Biaxial strain in the (001) plane and the volume per atom of Li3Ag (Fm-3m)

At which biaxial strain in the (001) plane does the volume per atom of Li3Ag (Fm-3m) reach 16.945 Å³, within 0.009 Å³? BLYP calculations in SIESTA are used to find out. Runs are available only at 0, +0.8, +1.6 and +2.4 %.

Run 1 at 0 %: 16.922 Å³. The last result is too low. Given that stretching a crystal usually gives it more volume, the search continues with +0.8 %. The result there is 16.948 Å³. The search is complete after two runs, since this value is within the tolerance. The exact target of 16.945 Å³ would lie near +0.708 %, judging by interpolation between runs.